The aim is the biaxial strain in the (001) plane giving Sn (diamond) a minimum optical phonon frequency of 188.83 cm⁻¹, within 0.80 cm⁻¹, found by PBEsol calculations in VASP. Results are available solely for -3, -1.5, +1.5 and +3 %.

Initially, at -1.5 %, the value is 185.19 cm⁻¹. As the value is too low and the trend unknown, a second run at +1.5 % yields 177.61 cm⁻¹.

A straight line through the last two runs reaches the target at about -2.9 %, and the nearest available setting, -3 %, gives 189.20 cm⁻¹. This meets the target within the tolerance and concludes the search.

The runs are tabulated below in order of execution.

| strain (%) | min. optical phonon at Γ (cm⁻¹) |
|---|---|
| -1.5 | 185.19 |
| 1.5 | 177.61 |
| -3 | 189.20 |